The question here is at which pressure the density of Mg2Zn5O7 (R3m) reaches 5.13 g/cm³, within 0.02 g/cm³, and we answer it with r2SCAN calculations in VASP 6.6.1. Now, runs can be done at 0, 4, 8, 12 and 16 GPa, but not at any other setting.

First we try 0 GPa. That gives 4.88 g/cm³. The value so far is too low, and since pressure raises the density, the next setting to try is 8 GPa, which gives 5.13 g/cm³. That is within the tolerance of the target, so the search stops here.